For TaVN2 (P-6), the share of V replaced by Nb is sought at which the lattice parameter c comes to 5.7470 Å, with a tolerance of 0.0200 Å. The runs are PBE calculations performed in GPAW. Runs can be performed at 0, 33.3, 66.7 and 100 % and at no other settings.

The first run, at 66.7 %, gives 5.7965 Å.

This exceeds the target. To establish which way the value changes, a second run is made at 0 %, with the result 5.6869 Å.

The straight line through the two most recent results meets the target at roughly 37 %. At 33.3 %, the nearest setting that can be used, the calculation gives 5.7152 Å.

The target, 5.7470 Å, lies between the results for 33.3 % and 66.7 %, which are neighbouring settings, but neither result is within the tolerance. The closest is 33.3 %, with 5.7152 Å. A linear interpolation between the two results reaches the target at about 46 %.